A search of crystals that contain copper for a given maximum zone-centre phonon frequency without LO shift

Exercise: which of 10 crystals that contain copper has a maximum zone-centre phonon frequency without LO shift of 577.1 cm⁻¹, within 20.0 cm⁻¹? The maximum zone-centre phonon frequency without LO shift is calculated one candidate at a time with SevenNet-0 in SevenNet.

The mean nearest-neighbour distance of each candidate is known from earlier calculations and is listed below.

```
candidate      structure  mean nearest-neighbour distance (Å)
RbMgCuF4          P4/mmm                               2.1753
MnCuS2              R-3m                               2.4670
La2Cu2PbO6        I4/mmm                               2.1435
Cu4Ag5            I4/mmm                               2.6443
NaCuO       half-Heusler                               2.3091
ScInCu2O4           C2/m                               1.9288
AlCuIr              P3m1                               2.5340
Zn4Cu4AsP3         P-43m                               2.4679
Be3CuO4             Amm2                               1.6595
CuSi2SnO6           C2/c                               1.7205
```

The choice is guided by a trend seen in earlier results for crystals that contain copper: a larger mean nearest-neighbour distance mostly comes with a lower maximum zone-centre phonon frequency without LO shift.

1. A first calculation, for Be3CuO4, yields a maximum zone-centre phonon frequency without LO shift of 769.5 cm⁻¹.
2. The result exceeds the target. We therefore choose ScInCu2O4, whose mean nearest-neighbour distance is larger (1.9288 Å), and obtain 660.9 cm⁻¹.
3. A straight line through the last two results puts the target at a mean nearest-neighbour distance of about 2.1366 Å. Of the remaining candidates, La2Cu2PbO6 comes nearest (2.1435 Å). It gives 546.0 cm⁻¹.

The search stops here after three runs. The rule and the data collected up to this point place the mean nearest-neighbour distance of the wanted crystal between 1.9288 Å and 2.1435 Å, and none of the remaining candidates falls in that range. Of all results, La2Cu2PbO6's value of 546.0 cm⁻¹ came closest.